This part of the report searches 14 crystals that contain tin for one with a volume per atom of 21.4 Å³, within 0.7 Å³, and the volume per atom of each candidate is calculated in turn with SevenNet-0 in SevenNet. Since the mean atomic mass is already available for every candidate, it is given in the following table.

| candidate | mean atomic mass (u) |
|---|---|
| Mg2Zn2SiSnO8 (C2/m) | 32.44 |
| Si5Sn7 (Cm) | 80.95 |
| Zr2TiSn3O9 (Amm2) | 48.70 |
| Mg6GaSn (P4/mmm) | 41.78 |
| SnSeS (R3m) | 76.58 |
| ScCuSn2O6 (Amm2) | 44.19 |
| BaCaSnO4 (Cmc2_1) | 51.44 |
| CsRb2Sn3Br9 (P-3m1) | 91.94 |
| CaNb2Sn3O9 (P-3m1) | 48.40 |
| SrCaNi8Sn4 (I422) | 76.58 |
| Cu2HgSnS4 (Pmn2_1) | 71.83 |
| HfSiSn2O8 (Immm) | 47.67 |
| Sr2SnO4 (I4/mmm) | 51.14 |
| Ni3Sn2Bi2 (Cm) | 118.78 |

Previous results for crystals that contain tin reveal a tendency for a higher mean atomic mass to accompany a larger volume per atom, and the candidates were chosen with this in mind.

Starting with CaNb2Sn3O9, the volume per atom comes out as 15.6 Å³. As this is too low, a crystal with a higher mean atomic mass was needed, so Cu2HgSnS4 (mean atomic mass of 71.83 u) came next and gave 21.9 Å³. This is close enough to the target of 21.4 Å³, so this crystal is the one that was sought, found after two runs.